The pressure at which the lattice parameter c of ZrTiO4 (I4_1md) reaches 6.1468 Å, within 0.0030 Å, is sought by calculations with PBEsol in VASP 6.6.1. No settings other than 0, 3, 6, 9 and 12 GPa were considered in the runs.

The first calculation, at 0 GPa, results in 6.1933 Å. So far the value is too high. 3 GPa is tried next, since pressure usually shortens the lattice parameters. It gives 6.1778 Å. A linear estimate from the last two runs places the target at about 9.0 GPa, so the nearest available setting, 9 GPa, is used. It gives 6.1482 Å. With this, the tolerance is satisfied. In total, three runs were made.